Locating the biaxial strain in the plane normal to [001] at which PbS (Cmcm) reaches a target pressure

At which biaxial strain in the plane normal to [001] does the pressure of PbS (Cmcm) reach 1.58 GPa, within 0.10 GPa? This is answered with r2SCAN+rVV10 calculations in the unnamed plane-wave code. Runs are available only at -3.75, -1.57, -1.23, +0.61 and +3.9 %.

The search begins at +3.9 %, with a result of −1.24 GPa. The last result was too low. Given that stretching a crystal lowers the pressure in it, −1.23 % is chosen next. It yields 0.49 GPa. A straight line through the last two runs reaches the target at about −4.46 %. The nearest available setting, −3.75 %, gives 1.63 GPa. The result lies within tolerance. Total: three runs.